## Finding the biaxial strain in the (11-20) plane that gives MgB2 (P6/mmm) a chosen Fermi velocity

We want the biaxial strain in the (11-20) plane at which MgB2 (P6/mmm) has a Fermi velocity of 8.73 ×10⁵ m/s, with a tolerance of 0.01 ×10⁵ m/s. Each run is an r2SCAN calculation in the unnamed code. For this question, the set of allowed settings is fixed: -2.4, -1.6, -0.8 and 0 %.

We start at -0.8 %. The result is 8.76 ×10⁵ m/s. Too high. A single run does not say which way to change the setting, so the next run is at -2.4 %. It gives 8.87 ×10⁵ m/s. A straight line through the last two runs reaches the target at about -0.36 %. The nearest available setting is 0 %, and it gives 8.73 ×10⁵ m/s. This is within the tolerance, so the search ends.

The runs described in this section appear in the table below, in the order in which they were carried out.

```
strain (%)  mean Fermi velocity (×10⁵ m/s)
-0.8                                  8.76
-2.4                                  8.87
0                                     8.73
```